Finding the wanted volume per atom among crystals of space group P4/mmm

I search 10 crystals of space group P4/mmm for a volume per atom of 14.220 Å³, within 0.100 Å³. Each candidate gets its own LDA calculation in VASP 6.6.1. Each candidate's mean atomic mass, already known beforehand, is in the table below.

```
candidate   mean atomic mass (u)
Sr2CrMoO6                     42
Ba6PtSnO2                    117
ScNbPb2O6                     65
Al4CoNi2Ag                    49
HfSnPb2O6                     81
TiTaCo6                       73
NiAgIr2                      138
TiAl2Pt                       74
FeSi2                         37
RhW                          143
```

Among crystals of space group P4/mmm, a higher mean atomic mass mostly goes with a larger volume per atom, according to earlier results. That guides which candidate I try.

The first candidate is NiAgIr2, with a volume per atom of 13.567 Å³.

That is too low, so I take a crystal with a higher mean atomic mass next: RhW, whose mean atomic mass is 143 u. It gives 14.183 Å³.

That is within the tolerance, so this is the crystal the search was for.